**A crystal of required mean nearest-neighbour distance, sought among crystals of space group Pm that contain nitrogen**

Among 12 crystals of space group Pm that contain nitrogen, one is sought whose mean nearest-neighbour distance lies within 0.0300 Å of 1.5167 Å. The mean nearest-neighbour distance is obtained candidate by candidate from LDA calculations in VASP.

Each candidate's mean atomic mass, known beforehand, is given in the table below.

| candidate | mean atomic mass (u) |
|---|---|
| YSc6GaN8 | 33.78 |
| HfSi2N4 | 41.53 |
| Hf3Ge3N8 | 61.82 |
| Si5SnN8 | 26.51 |
| Al2In2As3N | 65.30 |
| AlBN2 | 16.45 |
| ZrSi5N8 | 24.55 |
| YSc6AlN8 | 31.11 |
| SiPb2N4 | 71.22 |
| V2W3C2N3 | 71.94 |
| YSc6InN8 | 36.59 |
| SiC2N4 | 15.45 |

Within crystals of space group Pm that contain nitrogen, earlier work shows that a larger mean nearest-neighbour distance is mostly found together with a higher mean atomic mass, and candidates are chosen accordingly.

For Al2In2As3N, the first candidate, the mean nearest-neighbour distance comes out at 2.2489 Å. The value lies above the target, so SiC2N4, whose mean atomic mass of 15.45 u is lower, is calculated next, giving 1.4933 Å. This crystal meets the target within the tolerance and is the one sought, found after two runs.